### Search among crystals that contain lithium for a target formation energy

Question: which of 13 crystals that contain lithium has a formation energy of −0.684 eV/atom, within 0.020 eV/atom? The formation energy is calculated with r2SCAN in GPAW 26.7.0, one candidate at a time. Known volume per atom, taken from earlier calculations, per candidate:

```json
[
  {"candidate": "Li2AgP", "structure": "P6_3/mmc", "volume per atom (Å³)": 15.70},
  {"candidate": "LiZn3", "structure": "P6_3/mmc", "volume per atom (Å³)": 13.83},
  {"candidate": "LiMgPdSb", "structure": "F-43m", "volume per atom (Å³)": 17.29},
  {"candidate": "Li6BiSb", "structure": "Pmmn", "volume per atom (Å³)": 18.31},
  {"candidate": "LiAg2Sn", "structure": "Heusler", "volume per atom (Å³)": 18.19},
  {"candidate": "CsLiCl2", "structure": "P4/nmm", "volume per atom (Å³)": 28.43},
  {"candidate": "Li2InAg", "structure": "F-43m", "volume per atom (Å³)": 17.59},
  {"candidate": "LiBi", "structure": "R-3m", "volume per atom (Å³)": 24.21},
  {"candidate": "SrLi4CS", "structure": "P-6m2", "volume per atom (Å³)": 17.82},
  {"candidate": "LiGa2Ag", "structure": "P2/m", "volume per atom (Å³)": 16.09},
  {"candidate": "LiAg", "structure": "CsCl type", "volume per atom (Å³)": 15.63},
  {"candidate": "LiAgGeS3", "structure": "P2_1", "volume per atom (Å³)": 21.41},
  {"candidate": "RbLi2Sb", "structure": "Heusler", "volume per atom (Å³)": 25.46}
]
```

For crystals that contain lithium, earlier results indicate that the formation energy is mostly lower where the volume per atom is larger. The search uses this to decide which candidate to try. Starting with LiMgPdSb gives a formation energy of −0.606 eV/atom. Too high. Next is a crystal with a larger volume per atom, SrLi4CS at 17.82 Å³. Result: −0.234 eV/atom. The result for SrLi4CS moved away from the target, against the rule of thumb. So the volume per atom is not all that counts. The search goes on. To bring the result down, the search picks a crystal with a larger volume per atom: LiAgGeS3 (21.41 Å³). It gives −0.681 eV/atom. This is the crystal searched for. The search ends.